Among 12 crystals of three elements, we searched for one with a maximum zone-centre phonon frequency without LO shift of 166 cm⁻¹, within 20 cm⁻¹, calculating one candidate at a time with UPET 0.3.1 at the PET-OMat-S level. Earlier calculations provide the mean nearest-neighbour distance for every candidate, as summarized below.

```
candidate         structure  mean nearest-neighbour distance (Å)
RbAgCl2               P-3m1                                2.967
BaB2C6                 Amm2                                1.631
Ni2HgSi              P4/mmm                                2.495
Fe2Co2Ni               I4mm                                2.466
HfMnZn                 Ama2                                2.529
PbZrO3     cubic perovskite                                2.267
Cd2PCl                 P3m1                                2.571
VW3Si8                 C2/m                                2.591
Mg4P2Se              P4/mmm                                2.631
YSc2N3                 Immm                                2.280
HfCrC2               P4/mmm                                2.196
AlCo2Ir                Immm                                2.508
```

The choice among the candidates is guided by earlier results for crystals of three elements, in which a larger mean nearest-neighbour distance mostly came with a lower maximum zone-centre phonon frequency without LO shift.

Calculated first, VW3Si8 has a maximum zone-centre phonon frequency without LO shift of 428 cm⁻¹.

As the result is too high, RbAgCl2 was taken next because of its larger mean nearest-neighbour distance, 2.967 Å, and it gives 165 cm⁻¹.

This crystal is therefore the one that was looked for, and the search ends after two runs.